Finding the thickness of a film with (110) faces that gives ZnTe (zinc blende) the desired ionisation energy

At which thickness of a film with (110) faces does the ionisation energy of ZnTe (zinc blende) come to 5.353 eV, within 0.009 eV? The question was answered with PBE calculations carried out in GPAW with local orbitals. Runs are available at 4.4, 8.7, 13.1 and 17.5 Å and at no other settings, which means the setting in question can only be one of these.

The initial run is made at 8.7 Å and gives 5.220 eV. As the result is too low and the direction of change is not yet known, the next run is placed at 4.4 Å, which yields 5.350 eV. That is close enough to 5.353 eV to fall within the tolerance, and no further runs were needed.